### Selecting a crystal from crystals of space group P4/nmm by its density

The question in this part is which of 14 crystals of space group P4/nmm has a density of 5.01 g/cm³, within 0.40 g/cm³, where the density is calculated for one candidate at a time with PBE in the unnamed plane-wave code. The following table gives the mean atomic mass of each candidate, which was known before the search.

| candidate | mean atomic mass (u) |
|---|---|
| CsH2 | 45.0 |
| PbB | 109.0 |
| TlGe | 138.5 |
| LaRuPO | 71.7 |
| LaNbO | 82.6 |
| CdO3 | 40.1 |
| WO3 | 58.0 |
| CaSbC | 57.9 |
| KTi | 43.5 |
| NbCl | 64.2 |
| PtSe2 | 117.7 |
| RuW2 | 156.2 |
| GaC2 | 31.2 |
| LuTa2Ag | 161.2 |

Since earlier results for crystals of space group P4/nmm show that a higher mean atomic mass generally comes with a higher density, this was used as a guide in the search.

I started with LuTa2Ag, and its density comes out as 13.06 g/cm³. Because the last result is too high, NbCl was taken next, as its mean atomic mass of 64.2 u is lower, and the calculation gives 5.75 g/cm³. A linear estimate from the last two results places the target near a mean atomic mass of 54.4 u. Among the candidates left, CaSbC is closest at 57.9 u, and its result is 4.76 g/cm³. This is close enough to the target of 5.01 g/cm³, so this crystal is the one that was sought, found after three runs.